Finding the biaxial strain in the (111) plane at which Rb2MnF6 (Fm-3m) reaches a target volume per atom

I ask at which biaxial strain in the (111) plane the volume per atom of Rb2MnF6 (Fm-3m) reaches 17.39 Å³, within 0.03 Å³, and answer this with PET-OMat-S+D3(BJ) calculations in UPET. For this question I was limited to -1.6, -0.8, 0, +0.8 and +1.6 %.

I begin at 0 %, where I find 17.53 Å³. At this point my result was too high. It is known that stretching a crystal usually gives it more volume, so the next setting I chose was −1.6 %, and it yielded 17.21 Å³. The last two runs, joined by a straight line, put the target at roughly −0.70 %. At −0.8 %, the nearest available setting, I find 17.37 Å³. The result agrees with 17.39 Å³ within the tolerance, which concluded the search. In total I made three runs.